Target: an ionisation energy of 5.70 eV within 0.20 eV. Candidates: 8 films with (100) faces. Calculations: r2SCAN, the unnamed code, one at a time.

The mean nearest-neighbour distance of each candidate is known from earlier calculations:

```
candidate       crystal structure    film  mean nearest-neighbour distance (Å)
Ba2Sr2P2O(100)             I4/mmm  12.1 Å                               2.7658
KNa2AsO4(100)               I-42m   5.7 Å                               1.9325
MgTaNbO6(100)             P-42_1m   7.1 Å                               1.9066
KAuS(100)                    Cmcm   6.3 Å                               2.5984
HfWO4(100)                 Pmn2_1   9.1 Å                               1.9498
Mg2AlAgS4(100)              I-42m   8.5 Å                               2.2931
YScInN3(100)                 Imm2  10.0 Å                               2.1611
SnO2(100)                  rutile  12.1 Å                               2.0340
```

Earlier results for films with (100) faces show that those with a larger mean nearest-neighbour distance mostly have a lower ionisation energy. This guides the choice among the candidates.

The first candidate is HfWO4(100). Its ionisation energy: 2.72 eV. The result falls short of the target. Next: MgTaNbO6(100), whose mean nearest-neighbour distance is smaller (1.9066 Å). Result: 8.23 eV. Since the last result is too high, the next candidate has a larger mean nearest-neighbour distance: KNa2AsO4(100), at 1.9325 Å, giving 6.19 eV. After three runs, the search ends without a match. The results and the search rule place the required mean nearest-neighbour distance between 1.9325 Å and 1.9498 Å, and none of the untried candidates falls in that range. The nearest value obtained is KNa2AsO4(100)'s, 6.19 eV.